Sought: a crystal among 8 crystals with the fcc structure whose Young's modulus is 370.4 GPa, within 10.0 GPa. The Young's modulus is obtained with AM05 in Quantum ESPRESSO, for one candidate at a time.

For each candidate, the volume per atom had already been calculated. These values are collected in the table below.

| candidate | volume per atom (Å³) |
|---|---|
| Al | 16.1 |
| Pd | 14.6 |
| Hf | 21.6 |
| Cu | 11.2 |
| Mn | 10.3 |
| Ir | 14.0 |
| Rh | 13.5 |
| Ni | 10.3 |

In the earlier results for crystals with the fcc structure, the Young's modulus was mostly lower for crystals whose volume per atom is larger. This trend guided the order in which candidates were examined.

The search begins with Cu, which gives 171.2 GPa.

A crystal with a smaller volume per atom is required, as the last value is too low. Mn, whose volume per atom is 10.3 Å³, yields 374.5 GPa.

The target of 370.4 GPa is matched within the tolerance by this crystal, and the search was closed after two runs.